**Finding the biaxial strain in the (100) plane that gives Al2Ga2InSb5 (Imm2) a target strain normal to the plane**

We look for the biaxial strain in the (100) plane at which Al2Ga2InSb5 (Imm2) has a strain normal to the plane of 0.7 %, within 0.1 %, using MACE-MPA-0 calculations in MACE. Calculations are available only at the following settings: -2, -1, +1 and +2 %.

The first run, at -2 %, gives 1.5 %. So far the result is too high. It is known that a crystal that is stretched in a plane usually gets thinner across it. The search therefore continues with +1 % and obtains -0.6 %. Drawing a straight line through the last two results puts the target near -0.9 %. At the nearest setting, -1 %, the result is 0.7 %. The search is complete, since the result now meets the target of 0.7 % within the tolerance. It used three runs.